Candidate search for a given band gap among crystals that contain tin

14 crystals that contain tin are candidates. Goal: band gap 4.12 eV within 0.20 eV. The band gap of each is computed in turn with HSE06 in VASP.

The mean nearest-neighbour distance of each candidate is known from earlier calculations:

```
candidate,mean nearest-neighbour distance (Å)
GeSn2 (fluorite),3.00
SnO2 (I-42d),1.93
SnTe (CsCl type),3.35
SnO2 (P4_2/nmc),2.01
Sr2ZrSnO6 (P4/mmm),2.20
HfPdSn (half-Heusler),2.73
SiSn (P6_3mc),2.60
SnS2 (Fd-3m),2.56
TiSn3O8 (Immm),2.00
MgAg2SnTe4 (I-4),2.79
SnPb5S6 (C2/m),2.95
Zn3Sn (Cu3Au type),2.95
Li8SnPbO8 (Amm2),1.95
Ag2HgSnTe3S (Cc),2.62
```

For crystals that contain tin, earlier results indicate that band gaps mostly fall as mean nearest-neighbour distances rise. Candidates are chosen accordingly. The first candidate is SnO2 (P4_2/nmc), with a band gap of 2.72 eV. The value is too low. SnO2 (I-42d), with a smaller mean nearest-neighbour distance of 1.93 Å, comes next and gives 4.12 eV. This crystal is the one sought. Search complete.